Calculations with MACE-MPA-0 in MACE 0.3.16 were used to find the pressure giving Hf2WSiO8 (P3m1) a lattice parameter a of 5.85 Å, within 0.01 Å. No runs were possible between or beyond the listed settings, which were 0, 2, 4 and 8 GPa.

The run at 0 GPa came first and gave 5.95 Å. So far the value had been too high. It is known that pressure usually shortens the lattice parameters. On that basis 2 GPa was chosen next, and it gave 5.90 Å. The last two runs, joined by a straight line, met the target near 4.0 GPa. The next run used 4 GPa, as near as was available, and gave 5.85 Å. The value lay within the tolerance, which ended the search.